### Adjusting share of Au replaced by Ag in AuPt (P4/mmm) until the density matches the target

Using PET-OMat-S in UPET 0.3.1, I vary the share of Au replaced by Ag until the density of AuPt (P4/mmm) is 17.9 g/cm³ to within 0.4 g/cm³. Runs are possible at 0, 16.7, 66.7, 83.3 and 100 % and at no other setting.

I started at 100 % and got 15.2 g/cm³. My starting point was already at the end of the range, and the result there was too low. That leaves only one direction to go, so the next run was 83.3 %, which gave 15.9 g/cm³.

By a straight line through the last two results, the target lies at about 36 %. I ran the nearest setting, 16.7 %, and got 18.8 g/cm³. I picked 66.7 %, between 16.7 % and 83.3 %, because the target lies between their results. It gives 16.7 g/cm³. No setting hits the target. 16.7 % and 66.7 % are neighbours, and 17.9 g/cm³ lies between their results, but neither is within tolerance. The closest is 16.7 % with 18.8 g/cm³. A straight line between the two reaches 17.9 g/cm³ at about 38 %.